Which of the lanthanum-doped crystals has the substitution energy we want

Which of these 13 lanthanum-doped crystals has a substitution energy of 0.31 eV, give or take 0.07 eV? We go through them one by one, computing the substitution energy with PET-OMAD-S in UPET. Earlier calculations provide the distance to the site's neighbours for all of the candidates, collected in this table:

| candidate | crystal structure | defect | mean distance to neighbours (Å) |
|---|---|---|---|
| BaZnSO | Cmcm | La-doped, cell of 32 atoms | 2.6441 |
| YSi2 | I4_1/amd | La-doped, cell of 30 atoms | 3.0944 |
| KAu4Sn2 | I4/mcm | La-doped, cell of 28 atoms | 3.2947 |
| CaIn2 | P6_3/mmc | La-doped, cell of 36 atoms | 3.4928 |
| CaCu2O3 | Pmmn | La-doped, cell of 48 atoms | 2.4796 |
| ZrO2 | P4_2/nmc | La-doped, cell of 24 atoms | 2.3971 |
| Lu8Te | P-62m | La-doped, cell of 27 atoms | 3.4777 |
| SrLi2 | cubic Laves | La-doped, cell of 48 atoms | 3.7413 |
| BaSrSi4 | P2/m | La-doped, cell of 24 atoms | 3.1215 |
| Y5Si3 | P6_3/mcm | La-doped, cell of 32 atoms | 3.1041 |
| Y2PN | R-3m | La-doped, cell of 28 atoms | 2.7020 |
| YScGaAu | P-43m | La-doped, cell of 32 atoms | 3.0866 |
| Mg3Zn5O8 | P3m1 | La-doped, cell of 48 atoms | 2.2959 |

For lanthanum-doped crystals, earlier results show that the distance to the site's neighbours and the substitution energy mostly move in opposite directions, with a larger distance to the site's neighbours going along with a lower substitution energy, and that guides the search.

First up is La-doped BaZnSO, which gives 0.63 eV. The value lies above the target. A crystal with a larger distance to the site's neighbours should help, so La-doped Y2PN (2.7020 Å) is next, giving 1.09 eV. Contrary to the rule of thumb, La-doped Y2PN ends up further from the target. Clearly more than the distance to the site's neighbours matters, but the search continues. We're above the target, so we pick La-doped YScGaAu, whose distance to the site's neighbours of 3.0866 Å is larger. That gives 0.31 eV. This is the one we wanted, and the search ends after three runs.